# Adjusting the biaxial strain in the (111) plane to set the strain normal to the plane of AsTe (rock salt)

To determine at which biaxial strain in the (111) plane the strain normal to the plane of AsTe (rock salt) comes to 1.3 % (within 0.1 %), we performed a series of PBEsol calculations with Quantum ESPRESSO 7.5. Runs can be carried out only at -1, -0.5, +0.5 and +1 %, with no intermediate settings.

The first run, at +0.5 %, gives -0.8 %.

So far the value is too low. It is known that a crystal that is stretched in a plane usually gets thinner across it, and the search therefore continues with -0.5 %, for which we obtain 0.8 %.

According to a linear estimate from the last two runs, the target is reached at about -0.81 %. At -1 %, the closest available setting, we find 1.5 %.

Although the target of 1.3 % falls between the results for -1 % and -0.5 %, which are neighbours among the available settings, neither lies within the tolerance. We therefore report -1 % as the closest setting, with 1.5 %. A straight line through the two results crosses the target at about -0.86 %.